Among 11 crystals of four elements, we look for a volume per atom of 10.454 Å³ within 0.200 Å³, running MACE-MPA-0+D3(BJ) calculations in MACE for one candidate at a time.

Below, we list the mean atomic mass of each candidate, available before the search.

```
candidate  structure  mean atomic mass (u)
Y2GaInO6       P-6m2                 45.83
ZrHf2SiO8      I-4m2                 50.36
BiSbTeSe2        R3m                123.26
HfTi2GeO8       Pmm2                 39.57
Ba2LaSbO6        R-3                 63.13
Na2TaNbO6       P4/m                 41.58
Ca2TiGeO6     P4/mmm                 29.66
ScAl2InN4       P4mm                 33.72
K2TaNbO6      P4/mmm                 44.80
ZrHfPb2O6       Amm2                 78.01
K3TaNb2O9       Amm2                 41.87
```

Earlier results for crystals of four elements show that those with a higher mean atomic mass mostly have a larger volume per atom, and this guides the choice.

The search begins with Na2TaNbO6. Its volume per atom is 12.103 Å³.

Too high. We therefore turn to ScAl2InN4, whose mean atomic mass is lower at 33.72 u, and obtain 10.378 Å³.

The result identifies this crystal as the one sought, which completes the search.